An ionisation energy of 5.260 eV, within 0.050 eV, is sought among 10 sheets that contain selenium, calculating the candidates one by one with r2SCAN in GPAW. The crystal structures had been relaxed beforehand with rev-vdW-DF2.

The table below lists the band gap of every candidate, taken from earlier calculations.

```
candidate,form,band gap (eV)
GaSe,3 layers,1.7
Ge2SeS,2 layers,1.4
WSe2,"turned 180°, Se over a hollow",1.6
WTeSe,4 layers,0.4
Ge2TeSe,single layer,0.6
Pb2TeSe,single layer,1.1
PtSe2,single layer,1.5
Ge4Se3S,single layer,1.4
WMoTe2Se2,single layer,1.4
GeSe,4 layers,1.0
```

For sheets that contain selenium, earlier results show that a larger band gap mostly goes with a higher ionisation energy, and this guides the choice.

1. The calculation for GeSe, taken first, yields 4.731 eV.
2. Since the result is too low, Ge2SeS is taken next, with its larger band gap of 1.4 eV. It gives 4.822 eV.
3. This result is too low, so a crystal with a larger band gap is taken next: GaSe, with a band gap of 1.7 eV. It gives 5.617 eV.
4. A straight line through the two latest results suggests a band gap near 1.6 eV. The remaining crystal closest to it is WSe2 (1.6 eV), with a result of 5.263 eV.

This is the crystal in question, and no further candidates need be examined.